Which of 10 crystals of space group Imm2 has a band gap of 4.09 eV, within 0.09 eV? We calculated the band gap for one candidate at a time with r2SCAN in VASP.

For all candidates the mean atomic mass is already available:

```json
[
  {"candidate": "Al2GaSb3", "mean atomic mass (u)": 81},
  {"candidate": "CeO2", "mean atomic mass (u)": 57},
  {"candidate": "InSb", "mean atomic mass (u)": 118},
  {"candidate": "CdTe", "mean atomic mass (u)": 120},
  {"candidate": "CdS", "mean atomic mass (u)": 72},
  {"candidate": "TiO2", "mean atomic mass (u)": 27},
  {"candidate": "Ga3AsP2", "mean atomic mass (u)": 58},
  {"candidate": "Al2InN3", "mean atomic mass (u)": 35},
  {"candidate": "MgS", "mean atomic mass (u)": 28},
  {"candidate": "RuTe", "mean atomic mass (u)": 114}
]
```

Going by earlier results for crystals of space group Imm2, candidates with a higher mean atomic mass should mostly have a smaller band gap, so the choice is made on that basis.

1. We began with CdTe, which gives 1.12 eV.
2. The value is too low, so the next candidate, MgS, has a lower mean atomic mass (28 u). It yields 4.13 eV.

This meets the target of 4.09 eV, so it is the crystal in question.